Among 8 crystals of space group R3m that contain selenium, which one has a maximum zone-centre phonon frequency without LO shift of 255.9 cm⁻¹, within 3.0 cm⁻¹? PBE+D3(BJ) calculations in the unnamed plane-wave code are run for one candidate at a time.

Candidates and their known mean atomic mass:

| candidate | mean atomic mass (u) |
|---|---|
| In8TeSe6S | 97 |
| Ga2TeSe | 87 |
| Al2TeSe | 65 |
| GaInSe2 | 86 |
| BiAsTe2Se | 124 |
| GaInTeSe | 98 |
| In2TeSe | 109 |
| WTeSe | 130 |

For crystals of space group R3m that contain selenium, earlier results indicate that the maximum zone-centre phonon frequency without LO shift is mostly lower where the mean atomic mass is higher. The search uses this to decide which candidate to try. In2TeSe is calculated first. It gives 207.9 cm⁻¹. Below the target. A lower mean atomic mass is needed, so In8TeSe6S comes next, with 97 u. Its result is 260.6 cm⁻¹. A straight line through the last two points meets the target near a mean atomic mass of 98 u. Among those left, GaInTeSe is nearest with 98 u. Its result is 245.9 cm⁻¹. No match found. Going by the results so far and the search rule, the wanted crystal should have a mean atomic mass from 97 u to 98 u. No untried candidate has a mean atomic mass in this range. The closest result was 260.6 cm⁻¹, for In8TeSe6S.